GaSn (I-4m2): surface energy against thickness of a film with (100) faces

The target is a surface energy of 0.294 J/m² for GaSn (I-4m2), within 0.005 J/m². The setting to vary is the thickness of a film with (100) faces. Each run uses PBE in GPAW. We can run the calculation at 8.3, 11.1, 13.9 and 16.6 Å only.

The first run is at 16.6 Å. It gives 0.242 J/m².

The first run sat at an end of the range. Its value was too low. So only the settings on one side are left. We try 11.1 Å next and get 0.295 J/m². This is within the tolerance. The search ends.